This search covers 10 films that contain titanium. The aim is an electron affinity of 4.92 eV, within 0.10 eV, calculated with LDA in CP2K 2026.2, one crystal after another. The structures come from an earlier relaxation with PBE, a different method from the one used here. For each candidate, the band gap is already known from earlier calculations. The table collects these values.

| candidate | crystal structure | film | band gap (eV) |
|---|---|---|---|
| TiSiC2(10-10) | P6_3mc | 5.6 Å | 0.955 |
| La2MgTiO6(010) | P2_1/c | 8.5 Å | 2.952 |
| Ti3Se4(0001) | P6_3/m | 5.3 Å | 0.170 |
| ZrTiO4(001) | P2/c | 5.2 Å | 2.853 |
| TiO2(001) | C2/m | 12.7 Å | 2.340 |
| MgTi2O5(001) | Cmcm | 5.1 Å | 2.600 |
| MgTiO3(001) | C2/m | 11.8 Å | 2.280 |
| TiGeO4(100) | Cmmm | 13.0 Å | 1.435 |
| TiZnO3(0001) | R-3 | 18.8 Å | 3.019 |
| KLaTi2O6(100) | I-42m | 11.1 Å | 2.283 |

For films that contain titanium, earlier results link a larger band gap to a smaller electron affinity in most cases. That guides which candidate comes next. First candidate: MgTi2O5(001). Its electron affinity comes out at 3.72 eV. Too low. We pick TiGeO4(100) with a smaller band gap of 1.435 eV and obtain 6.49 eV. From the last two results, a straight line places the target at a band gap of about 2.095 eV. MgTiO3(001), with 2.280 eV, lies closest and yields 6.10 eV. Above target, so a larger band gap is next: TiO2(001) (2.340 eV) gives 4.91 eV. This crystal is the one the search looks for, so it stops here.